Goal: among 11 crystals of space group P-3m1, find one with a shear modulus of 153.6 GPa, within 6.0 GPa. Shear modulus is calculated one candidate at a time with PET-OMAD-S in UPET. Earlier calculations supply formation energy for all candidates, listed below.

```
candidate,formation energy (eV/atom)
TaMoN2,-0.86
ZrHf2C3,-0.98
GaIn2N3,0.09
TaNb2P3,-0.62
Zr2VC3,-0.74
SnPb2S3,-0.52
HfMoC2,-0.17
Hf2TiC3,-0.95
Sn6SeS5,-0.46
YIn2N3,-0.53
La2ScGa9,-0.48
```

The choice follows a trend seen before in crystals of space group P-3m1. A higher formation energy there mostly means a lower shear modulus.

1. La2ScGa9 is run first and gives 42.5 GPa.
2. The result is below target, so ZrHf2C3, with a lower formation energy of -0.98 eV/atom, is next. It gives 154.2 GPa.

Match found after two runs: this is the crystal that was sought.